**Selection from crystals of three elements by maximum zone-centre phonon frequency without LO shift**

Candidates: 13 crystals of three elements. Target: a maximum zone-centre phonon frequency without LO shift of 172 cm⁻¹, within 10 cm⁻¹. Method rev-vdW-DF2, code CP2K, one candidate per run.

From earlier calculations, the bulk modulus values are as follows.

```
candidate  structure  bulk modulus (GPa)
Ga2Te2Se        R-3m                  41
Cd2Bi2Se5      P-3m1                  43
PtMoS4          C2/m                  54
TaNbP2          Imm2                 199
CdBi4Te7       P-3m1                  34
GeSnS2           R3m                  42
Si3Sn4C           Pm                  51
W3MoTe8         Imm2                  39
TaMoS4         P-6m2                  62
TaMoSe4        P-6m2                  47
WSnS4           P2/m                  41
YSc2N3          Immm                 189
Ca3Te2Se       P-6m2                  43
```

Among crystals of three elements, a higher bulk modulus mostly goes with a higher maximum zone-centre phonon frequency without LO shift, according to earlier results. The search uses this.

Run 1 is CdBi4Te7. Its maximum zone-centre phonon frequency without LO shift is 139 cm⁻¹. Since the value is below the target, a candidate with a higher bulk modulus follows: Cd2Bi2Se5, at 43 GPa. Result: 178 cm⁻¹. This is the crystal that was looked for, after two runs.